Matching a target density of LaB6 (Pm-3m) through adjustment of the pressure

For LaB6 (Pm-3m), the pressure is to be found at which the density equals 4.95 g/cm³ within 0.01 g/cm³. To this end, a series of calculations is performed in VASP with PBEsol. Runs were possible at 0, 2, 4, 6 and 8 GPa only, and the discussion below is confined to these settings.

As a starting point, the calculation at 0 GPa gives 4.80 g/cm³. At 2 GPa, the calculation gives 4.85 g/cm³. This setting was selected because the preceding value was too low and because pressure raises the density. The straight line defined by the last two results crosses the target at roughly 6.0 GPa. The run at 6 GPa, the nearest setting, gives 4.95 g/cm³. With this result, the target of 4.95 g/cm³ is met within the tolerance, and the search concludes after three runs.